## The lattice parameter a of CdZnS2 (P-4m2) as a function of share of S replaced by Se

For CdZnS2 (P-4m2), which share of S replaced by Se brings the lattice parameter a to 3.9449 Å, give or take 0.0100 Å? We find out by running PET-OMat-S+D3(BJ) in UPET. Calculations can be done at 0, 25, 50, 75 and 100 % and at no other settings.

At 50 %, the first result is 4.0455 Å.

That is too high, and one run cannot tell us which way to go, so we try 0 % next. It gives 3.9492 Å.

This is within the tolerance, and no further runs are needed.